# Screening crystals that contain rubidium by band gap

Question: which of 13 crystals that contain rubidium has a band gap of 1.0 eV, within 0.2 eV? We calculate the band gap one candidate at a time, using HSE06 in Quantum ESPRESSO 7.5. The geometries come from an earlier relaxation with r2SCAN. For all candidates, the mean atomic mass is known in advance:

```
candidate     structure  mean atomic mass (u)
CsRbPdBr3Cl3         C2                 74.54
CsRbPdCl6         F-43m                 59.72
RbBrO3              R3m                 42.67
CsRbPdBrCl5        Imm2                 64.66
RbBr          rock salt                 82.69
CsRbPdBr6         F-43m                 89.36
CsRbCu2S4          Amm2                 59.21
Rb2PtI6           Fm-3m                125.27
CsRbNaYCl6        F-43m                 54.30
CsRbAu2          P4/mmm                153.08
RbS3Br              R3m                 52.31
CsRb2ScF6          I4/m                 46.28
RbCdP            P4/nmm                 76.28
```

The choice is guided by earlier results for crystals that contain rubidium. They show that a higher mean atomic mass mostly comes with a smaller band gap.

1. We start with CsRbPdCl6. The result is 2.4 eV.
2. Above target. The next choice is RbCdP, with a higher mean atomic mass of 76.28 u. Its result is 1.1 eV.

This is the crystal the search was after. It took two runs to find it.